**Search over biaxial strain in the (001) plane for a target maximum zone-centre phonon frequency without LO shift of FeNi (P4/mmm)**

For FeNi (P4/mmm), I searched for the biaxial strain in the (001) plane that brings the maximum zone-centre phonon frequency without LO shift to 481 cm⁻¹ ± 2 cm⁻¹. All runs used EAM in LAMMPS. I can only run calculations at the following settings: -4.5, -3, -1.5 and 0 %.

I began with a run at 0 %, which gave 512 cm⁻¹.

Because the first result was too high at the extreme setting, only one side of the range is left to search. I took −3 % next and obtained 490 cm⁻¹.

The linear estimate from the two latest runs is −4.2 %. Taking the nearest setting, −4.5 %, I obtained 480 cm⁻¹.

The result lies within the tolerance of the target, so no further runs are needed.